At which thickness of a film with (110) faces does the minimum direct gap of CdGeAs2 (I-42d) come to 0.833 eV, within a tolerance of 0.020 eV? This is established through calculations with PW91 using SIESTA. The atomic positions and cell shapes were taken from earlier relaxations carried out with PBEsol. The set of permitted settings comprises 4.2, 8.4, 12.6 and 16.8 Å and nothing beyond these.

An initial calculation at 12.6 Å yields 0.773 eV. This value is too low, and a single run does not indicate in which direction to proceed. A second run is therefore made at 4.2 Å, giving 1.040 eV. The results at 4.2 Å and 12.6 Å fall on either side of the target, so the search continues at 8.4 Å, which lies between them. The value obtained is 0.834 eV. The value falls within the accepted tolerance, which brings the search to an end after three runs.